This part of the data set records a search for the biaxial strain in the (0001) plane that brings the density of Si3Ge3N8 (P-6) to 4.21 g/cm³, to within 0.02 g/cm³, using calculations with PBEsol in VASP. The settings available for runs are -1.5, 0, +1.5 and +3 %, and each run uses exactly one of them.

Starting at 0 %, the value obtained is 4.32 g/cm³. The value so far was too high, and since stretching a crystal usually lowers its density, the search moved to +3 %, which gave 4.12 g/cm³. A linear estimate from the last two runs places the target near +1.7 %, so the next run is made at the nearest available setting, +1.5 %. It yields 4.22 g/cm³. As this lies within the tolerance of the target, the search ended at this point.